Finding a crystal with a wanted ionisation energy among films that contain oxygen

Here we look for a crystal with an ionisation energy of 8.277 eV, within 0.100 eV, among 8 films that contain oxygen. One candidate at a time is calculated with PBEsol using Quantum ESPRESSO. Here is the mean nearest-neighbour distance of every candidate, taken from earlier calculations:

```
candidate      crystal structure    film  mean nearest-neighbour distance (Å)
GeO2(100)               P4_12_12  10.0 Å                                 1.75
Si3GeO8(001)                Immm   9.1 Å                                 1.75
MoPbO4(001)               I4_1/a   6.0 Å                                 1.89
ZrHfO4(100)                 Pmmn   5.4 Å                                 2.07
MgZnO2(10-10)               R-3m   5.2 Å                                 1.91
AgIO4(100)                 I-42m  13.0 Å                                 1.89
LaTaO4(001)               P2_1/c  11.5 Å                                 1.99
LaScO3(10-10)           P6_3/mmc   6.5 Å                                 2.09
```

Since earlier results for films that contain oxygen show that a larger mean nearest-neighbour distance mostly comes with a lower ionisation energy, the mean nearest-neighbour distance gives us a hint about where to look. To start, we calculate MgZnO2(10-10) and obtain 4.102 eV. That falls short, so the next candidate is GeO2(100), with a smaller mean nearest-neighbour distance of 1.75 Å. Its result is 8.282 eV. That value is close enough to the target of 8.277 eV, and this crystal is the one the search was after. It took two runs.